The question was at which pressure the band gap of KScHf2O6 (Amm2) comes to 3.451 eV, within 0.004 eV. We answered it with PBE calculations in VASP. The accessible settings are restricted to 0, 2.5, 5, 7.5 and 10 GPa.

The initial run at 0 GPa resulted in 3.411 eV. Starting at the limit of the range, the first run gave too low a value. The remaining settings all lie on one side of it. Of these, 2.5 GPa comes next. Its run gives 3.428 eV. From the last two runs, a linear estimate puts the target at about 5.9 GPa. The run at the nearest setting, 5 GPa, yielded 3.450 eV. This meets the tolerance. In total, the search required three runs.